The question is at which strain along [111] under uniaxial stress the transverse strain of BaTiO3 (cubic perovskite) reaches -0.28 %, within 0.06 %. I answer it with PBEsol calculations in ABINIT 10.8.3. I can run the calculations at -3, -1.5, +1.5 and +3 % and at no other settings.

The first run, at +3 %, gives -0.60 %.

At this point the result is too low, and a crystal that is stretched in one direction usually shrinks across it. That points to +1.5 %, and the run there gives -0.31 %. That is within the tolerance, and the search stops here.